We wish to know the biaxial strain in the (0001) plane at which the mean nearest-neighbour distance of InNi2Ag3 (P-6m2) comes to 2.741 Å, give or take 0.001 Å. Calculations with SevenNet-l3i5, carried out in SevenNet 0.13.0, will settle the question. The calculations can be carried out only at the following settings: -1, 0, +1 and +2 %.

The first run, at +2 %, gives 2.726 Å. With the first run made at a limit of the range and its value too low, settings on only one side are left for consideration. +1 % is selected next. The result is 2.734 Å. A linear estimate from the last two runs puts the target at roughly +0.1 %. The nearest setting we can use is 0 %, and there the result is 2.741 Å. This lies within the tolerance, so we are finished after three runs.